The goal is to find the share of In replaced by Al at which the lattice parameter a of GaIn4As5 (Cm) comes to 7.03 Å, give or take 0.02 Å. The tool for this is PET-OMAD-S+D3(BJ), run in UPET. Runs were possible at a fixed set of values, namely 0, 37.5, 62.5, 75 and 100 %.

At 75 %, the first calculation yields 6.98 Å. The result lies below the target. A second run, at 37.5 %, is needed to find the direction. It yields 7.13 Å. Drawing a straight line through the last two results points to about 62 %. The closest setting we can use is 62.5 %. It gives 7.03 Å. That counts as a match for 7.03 Å. The search stops after three runs.

The runs are gathered in the table that follows. Their order matches the order in which they were made.

```
share replaced (%)  a (Å)
75                   6.98
37.5                 7.13
62.5                 7.03
```